In this protocol the strain along [110] under uniaxial stress is varied until the volume per atom of InCuSe2 (I-42d), calculated with PBEsol in GPAW, matches 24.240 Å³ within 0.009 Å³. Within the present set of calculations, the setting can take only the values 0, +0.8, +1.6 and +2.4 %, and values in between are not accessible.

At 0 %, the starting point of the search, the result is 24.111 Å³. As the current result is too low and stretching a crystal usually gives it more volume, the search continues on the side this indicates, with +0.8 %. That run gives 24.174 Å³. A linear estimate based on the two latest runs puts the target near +1.64 %. Running at +1.6 %, the nearest available setting, we obtain 24.236 Å³. That is close enough to the target, so the search stops at this point, having taken three runs.